We want a band gap of 5.38 eV for CsClO4 (F-43m), within 0.01 eV. The setting to change is the thickness of a film with (001) faces. All runs are LDA calculations in GPAW. Before these calculations, all structures had been relaxed with r2SCAN. The choice is limited to 4, 8.1, 12.1 and 16.2 Å. A run at a setting in between is not possible.

At 12.1 Å, the first run gives 5.43 eV.

This is too high. One run does not show which way to go, so we try 4 Å. It gives 5.54 eV.

The direction was wrong. We turn around and try 16.2 Å. It gives 5.38 eV.

The value matches 5.38 eV within the tolerance, and no further run is needed.